**Choosing the biaxial strain in the (111) plane that gives AlN (rock salt) a target density**

The task in this exercise is to find the biaxial strain in the (111) plane that brings the density of AlN (rock salt) to 4.013 g/cm³, to within 0.020 g/cm³, using PBE as implemented in CP2K 2026.2. Calculations are available only at the following settings: -2, -1, 0, +1 and +2 %.

Starting at +1 %, the calculation yields 3.968 g/cm³. So far the result is too low. We know that stretching a crystal usually lowers its density. Following that, the next run uses 0 % and yields 4.044 g/cm³. Since 0 % and +1 % are neighbours and their results straddle 4.013 g/cm³ without either falling within the tolerance, no available setting fits. The best we can do is 0 %, at 4.044 g/cm³. Drawing a straight line between the two results, the target is reached at about +0.4 %.